Target: a maximum gap near the Fermi level of 4.36 eV for SiO2 (rutile), within 0.20 eV, set by share of O replaced by F. Runs use PBE in VASP. The accessible settings are limited to 0, 6.25, 12.5 and 25 %.

A first run at 12.5 % yields 3.25 eV. Too low, with no direction known from one run. A second run at 0 % gives 5.01 eV. The last two runs, joined by a straight line, reach the target at about 4.6 %. The run at 6.25 %, the nearest setting, yields 3.97 eV. The search ends without a match. Settings 0 % and 6.25 % are neighbours whose results bracket 4.36 eV, yet both fall outside the tolerance. Closest is 6.25 %, at 3.97 eV, and a straight line between the two results meets the target near 3.9 %.